### Determination of the pressure at which Ta3AlCo8 (C2/m) attains a target mean nearest-neighbour distance

It was to be determined at which pressure the mean nearest-neighbour distance of Ta3AlCo8 (C2/m) comes to 2.4474 Å within 0.0009 Å. Calculations were performed with CP2K 2026.2 at the PBEsol level. No runs can be carried out except at 0, 1.5, 3 and 4.5 GPa.

A first calculation was made at 4.5 GPa, yielding 2.4374 Å.

A value that is too low has been obtained up to this point. Since pressure usually brings the atoms closer together, the setting 3 GPa is selected next, and the result is 2.4414 Å.

Although the change was in the right direction, it was insufficient. A run at 0 GPa, further on, yielded 2.4498 Å.

According to a straight line through the last two runs, the target lies at about 0.9 GPa. The closest setting available, 1.5 GPa, gave 2.4455 Å.

No setting is found that meets the tolerance. The results for the neighbouring settings 0 GPa and 1.5 GPa enclose the target of 2.4474 Å without reaching it closely enough. The best result, 2.4455 Å, is recorded for 1.5 GPa. Linear interpolation gives about 0.8 GPa as the point where the target would be met.